Finding the biaxial strain in the (100) plane that gives W2Mo2TeSe7 (Pm) a prescribed strain normal to the plane

The strain normal to the plane of W2Mo2TeSe7 (Pm) is to be brought to -0.56 %, with a tolerance of 0.10 %, by varying the biaxial strain in the (100) plane. All values are obtained from rev-vdW-DF2 calculations in VASP 6.6.1. It is assumed that runs are possible at -1.5, -0.75, +0.75 and +1.5 % and at no other settings.

A starting value of 0.53 % is obtained at -0.75 %. It is known that a crystal that is stretched in a plane usually gets thinner across it. With the current value too high, the setting is therefore moved to +1.5 %, and -1.04 % is obtained. If the last two points are joined by a straight line, the target is met at roughly +0.81 %. At +0.75 %, the nearest setting that can be used, the result is -0.51 %. This value is accepted, as it lies within the tolerance of the target.

The runs are collected in the following table, in the order in which they were made.

```
strain (%)  normal strain (%)
-0.75                    0.53
1.5                     -1.04
0.75                    -0.51
```